## Picking one of the crystals of four elements by its effective electron mass

The goal is an effective electron mass of 0.246 mₑ, within 0.010 mₑ, among 11 crystals of four elements. The candidates are calculated one by one with PBE in VASP.

We start from the minimum direct gap of each candidate, which earlier calculations provide, as shown in the following table.

\begin{tabular}{lrr}
\hline
candidate & structure & minimum direct gap (eV) \\
\hline
TaAg2SbO6 & R-3 & 1.7 \\
Na3AsH6O7 & R3 & 4.0 \\
Mg4HfSiO8 & C2/m & 3.4 \\
KScSn2O6 & Pmm2 & 1.5 \\
Mg2Zn5CdO8 & R3m & 0.4 \\
Zn5Te2Se2S & R3m & 0.4 \\
Ti2AlPt2P & R3m & 0.7 \\
Ba2ZrHfO6 & Fm-3m & 3.3 \\
Sc2AlGa3N6 & Cm & 1.9 \\
Cd2Pb8Te5S5 & Cm & 1.0 \\
LuGaIn2O6 & R3 & 2.1 \\
\hline
\end{tabular}

For crystals of four elements, earlier results suggest that the minimum direct gap and the effective electron mass mostly rise together, so those with a larger minimum direct gap tend to have a larger effective electron mass. This guides the choice.

1. A first calculation for Na3AsH6O7 gives an effective electron mass of 0.495 mₑ.
2. The target lies below this value. The next crystal should have a smaller minimum direct gap, and Sc2AlGa3N6, at 1.9 eV, is chosen. Its result is 0.222 mₑ.
3. A straight line through the last two results puts the target at a minimum direct gap of about 2.1 eV. Of the remaining candidates, LuGaIn2O6 comes nearest with 2.1 eV, and it gives 0.242 mₑ.

This crystal meets the tolerance, and the search closes after three runs.